Which of 12 crystals of space group Imm2 has a density of 5.54 g/cm³, within 0.20 g/cm³? The density is calculated for one candidate at a time. The calculations use revPBE in SIESTA 5.4.2. The table below shows the known mean atomic mass of each candidate.

| candidate | mean atomic mass (u) |
|---|---|
| Al3Sb2As | 66.6 |
| Pb3TeSeS | 143.4 |
| GaIn2SbAs2 | 95.2 |
| TaNbP2 | 84.0 |
| GaB2As3 | 52.7 |
| AlGa2AsP2 | 50.5 |
| GaIn2As2N | 77.2 |
| TaNbSb2 | 129.3 |
| Ge3TeSeS | 76.1 |
| Sn3TeSeS | 99.1 |
| TaNbN2 | 75.5 |
| Ga2InAsP2 | 65.2 |

Among crystals of space group Imm2, a higher mean atomic mass mostly goes with a higher density. Earlier results show this. We use it to pick the next candidate.

The search begins with TaNbSb2. The density is 9.78 g/cm³. This lies above the target. A lower mean atomic mass should help. GaIn2As2N is taken next, with a mean atomic mass of 77.2 u. The result is 5.47 g/cm³. The search ends with GaIn2As2N. Its value of 5.47 g/cm³ meets the target.